The band gap of SiC7 (P-43m) as the biaxial strain in the (001) plane is varied

Using SIESTA and PBE, we look for the biaxial strain in the (001) plane at which the calculated band gap of SiC7 (P-43m) equals 2.200 eV, allowing a deviation of 0.040 eV. For this task, the runs have been set up at 0, +0.8, +1.6 and +2.4 % and at no other settings.

Our first run is at +1.6 %, and it comes out at 2.321 eV. The value lies above the target. Since one run does not show the direction, we try +2.4 % next, which gives 2.128 eV. At this point the search stops without success: the settings +1.6 % and +2.4 % are adjacent, their results bracket the target of 2.200 eV, and both lie outside the tolerance. The nearest result belongs to +2.4 % and is 2.128 eV. A straight line through the two points crosses the target near +2.10 %.